Task: find the share of P replaced by As at which the mean nearest-neighbour distance of AlP (zinc blende) reaches 2.3929 Å, within 0.0050 Å. Calculations use PET-OMat-S+D3(BJ) in UPET. Calculations are restricted to the settings 0, 25, 50, 75 and 100 %.

The first run, at 25 %, gives 2.3765 Å.

Too low. With one point the trend is unknown, so 0 % is tried next, giving 2.3610 Å.

A straight line through the two latest points meets the target near 51 %, so 50 % is chosen. Result: 2.3921 Å.

This agrees with the target within tolerance, which ends the search.